Calculations with r2SCAN+rVV10 in VASP 6.6.1 are used to find the strain along [010] under uniaxial stress that gives Mo4Te4Se3S (Pm) a density of 7.12 g/cm³, with a tolerance of 0.01 g/cm³. Runs are available at -2.4, -1.6, -0.8 and 0 % and at no intermediate or further settings.

The run at 0 % is the first and gives 7.05 g/cm³.
Because stretching a crystal usually lowers its density, a value that is too low indicates which side to search. The next setting was -1.6 %, and the result was 7.12 g/cm³.
This is sufficiently close to the target of 7.12 g/cm³, so the search ends after two runs.